For AlCo (CsCl type), the biaxial strain in the (001) plane giving a mean nearest-neighbour distance of 2.437 Å, within 0.002 Å, was sought. The runs used PBEsol in CP2K. Runs were available for -2, -1, 0, +1 and +2 %, and only for these.

Starting at 0 %, the calculation returned 2.451 Å. It is known that stretching a crystal usually moves its atoms apart. With the value too high, -2 % was chosen next and gave 2.437 Å. This lay close enough to 2.437 Å, and the search was ended after two runs.